Finding the share of Ca replaced by Pb that gives CaS (rock salt) a chosen longitudinal speed of sound

We want the longitudinal speed of sound of CaS (rock salt) at 5.193 km/s, within 0.100 km/s. Calculations with PBEsol in VASP 6.6.1 tell us which share of Ca replaced by Pb achieves this. Runs are available at 0, 25, 50, 75 and 100 % and at no other setting, so the answer must be one of these.

We start with 75 % and obtain 3.995 km/s. The result is below the target. To find the direction, we run at 100 % as well, and obtain 3.668 km/s. The change goes the wrong way. On the other side, at 25 %, we find 5.233 km/s. We are now within the tolerance, so no further run is needed. The search takes three runs in total. If we interpolate between the runs, exactly 5.193 km/s lies at about 26.6 %.